Which biaxial strain in the (110) plane gives SiO2 (Fd-3m) the wanted strain normal to the plane

The goal is the biaxial strain in the (110) plane that brings the strain normal to the plane of SiO2 (Fd-3m) to −1.8 %, with a tolerance of 0.2 %. The runs use PET-OMAD-S+D3(BJ) in UPET. The search is limited to the settings -2, -1, +1 and +2 %.

A first run at −1 % returns 0.9 %.

The current result is too high, and a crystal that is stretched in a plane usually gets thinner across it. The next run therefore uses +1 % and yields −0.9 %.

A linear estimate from the last two runs puts the target near +2.0 %. We run at +2 %, the closest available setting, and obtain −1.7 %.

The target of −1.8 % is met within the tolerance, so no further run is needed.